**Search of crystals that contain arsenic by band gap**

Which of 10 crystals that contain arsenic has a band gap of 0.33 eV, within 0.07 eV? The band gap is calculated for one candidate at a time, with HSEsol in VASP. The geometries used here were relaxed with another method, PBE.

Each candidate's mean atomic mass is known in advance. It is given below.

| candidate | structure | mean atomic mass (u) |
|---|---|---|
| GaIn2As2P | P3m1 | 80.03 |
| Al7InAs2P6 | C2 | 39.96 |
| In6Sb5As | P-4m2 | 114.39 |
| Cd2AsCl | P3m1 | 83.80 |
| AlGaSbAs | Pm | 73.35 |
| AlGa2In3As4P2 | C222 | 72.71 |
| Al8Sb3As5 | Cm | 59.73 |
| Al3Ga2As5 | I-4m2 | 59.50 |
| Al2SbAs | P-4m2 | 62.66 |
| Ca3Zn6BiAs3P2 | P31m | 67.21 |

For crystals that contain arsenic, those with a higher mean atomic mass mostly have a smaller band gap. This guides the choice.

1. First candidate: Al2SbAs. Result: 1.79 eV.
2. This is too high, so we need a higher mean atomic mass. In6Sb5As has 114.39 u. Its result is 0.00 eV.
3. This is too low, so we need a lower mean atomic mass. Cd2AsCl has 83.80 u. Its result is 0.00 eV.
4. Below the target. The next candidate, AlGaSbAs, has a lower mean atomic mass of 73.35 u. It gives 0.32 eV.

This crystal fits. The search stops here.